Finding the pressure that gives In2Pd3PCl (R3m) a target lattice parameter a

For In2Pd3PCl (R3m), the lattice parameter a should come to 5.764 Å, within 0.009 Å. Calculations with SevenNet-l3i5 in SevenNet 0.13.0 determine the pressure needed. Calculations are available only at the following settings: 0, 2.5, 5 and 7.5 GPa.

At 0 GPa, the result is 5.827 Å. So far the result is too high. It is known that pressure usually shortens the lattice parameters. The search therefore continues with 2.5 GPa and obtains 5.758 Å. With this value inside the tolerance, no further runs are needed. Exactly 5.764 Å would follow at about 2.28 GPa, interpolated between the runs.